### Which of the crystals of space group P-4m2 that contain germanium has the elastic constant C11 we want

Which of these 13 crystals of space group P-4m2 that contain germanium has an elastic constant C11 of 174.74 GPa, within 7.00 GPa? We'll check them one by one, using PET-OMat-S in UPET.

We already know the formation energy of each candidate from earlier calculations. Here they are.

| candidate | formation energy (eV/atom) |
|---|---|
| HfGe2Sn | 0.2701 |
| GePb2C | 0.9609 |
| Zr4Hf2Ni3Pt3Ge6 | −0.8617 |
| VGeSnC | 0.5525 |
| Si14GePb | 0.0921 |
| NiPd2RuGe2 | −0.3162 |
| Hf2SiGeS2 | −1.0947 |
| Si4GeC3 | 0.0634 |
| Mn4Co2SiGe | −0.2987 |
| GeSnPbC | 0.7674 |
| Hf2NiPtGe2 | −0.8371 |
| Ti2Pt2SiGe | −0.9135 |
| Ge3Pb | 0.1758 |

For crystals of space group P-4m2 that contain germanium, a higher formation energy mostly goes with a lower elastic constant C11. That is what earlier results show. So it guides our choice.

1. The first run is GeSnPbC, and it gives 91.09 GPa.
2. The value is too low, so we move to a lower formation energy. We take Ge3Pb (0.1758 eV/atom) and get 79.36 GPa.
3. With Ge3Pb we drifted away from the target. So there's more to it than the formation energy. Let's continue. Since the value is too low, we move to a lower formation energy and calculate NiPd2RuGe2 (−0.3162 eV/atom), which yields 177.91 GPa.

That is close enough to 174.74 GPa. We are done after three runs.